Tuning the volume per atom of Al2Os (I4/mmm) by biaxial strain in the (110) plane

To find the biaxial strain in the (110) plane that brings the volume per atom of Al2Os (I4/mmm) to 13.41 Å³ (within 0.02 Å³), a series of LDA calculations was run in SIESTA 5.4.2. Only the following settings can be checked: -1, -0.5, 0, +0.5 and +1 %.

A first calculation at 0 % returns 13.52 Å³. Current result: too high. It is known that stretching a crystal usually gives it more volume. That points to -1 %, which gives 13.31 Å³.

On a linear estimate the target lies at about -0.52 %. Running at the nearest available setting, -0.5 %, yields 13.41 Å³. This lies within tolerance of the target of 13.41 Å³, and the search ends after three runs.